For YInF6 (P4/mmm), the biaxial strain in the (110) plane is sought at which its mean nearest-neighbour distance comes to 2.110 Å, within 0.001 Å, by means of r2SCAN+SOC calculations performed with the unnamed plane-wave code. Calculations are available only at -1.5, -0.75, 0, +0.75 and +1.5 %, so the answer can be given only in terms of these settings.

The search begins at 0 %, where the calculation yields 2.099 Å. The present value is too low. Given that stretching a crystal usually moves its atoms apart, the appropriate step is towards +0.75 %, and the run at that setting returned 2.104 Å. A straight line through the last two runs reaches the target at about +1.65 %. The nearest available setting is +1.5 %, which gives 2.110 Å. With this value inside the tolerance, the search is complete, having taken three runs in total.